At which pressure does the minimum optical phonon frequency of CsO2 (I4/mmm) come to 186 cm⁻¹, within 3 cm⁻¹? This is found out here by a series of calculations with PBEsol, carried out in GPAW. Calculations can be run only at the following settings: 0, 2, 4 and 6 GPa.

At 0 GPa, the first run gives 130 cm⁻¹. The search was started at an extreme setting, and the result came out too low. Only one direction is left open. With 4 GPa, the next run yields 178 cm⁻¹. The direction of the last step was correct, but a larger change is needed. The calculation is therefore repeated at 6 GPa, and 195 cm⁻¹ is found. No available setting gives a result within the tolerance. The target, 186 cm⁻¹, falls between the results of 4 GPa and 6 GPa, which are adjacent settings. Of these, 4 GPa comes closest, with 178 cm⁻¹. If a straight line is drawn between the two results, it meets the target at roughly 4.9 GPa.

A complete list of the runs, in the order in which they were made, is given below.

| pressure (GPa) | min. optical phonon at Γ (cm⁻¹) |
|---|---|
| 0 | 130 |
| 4 | 178 |
| 6 | 195 |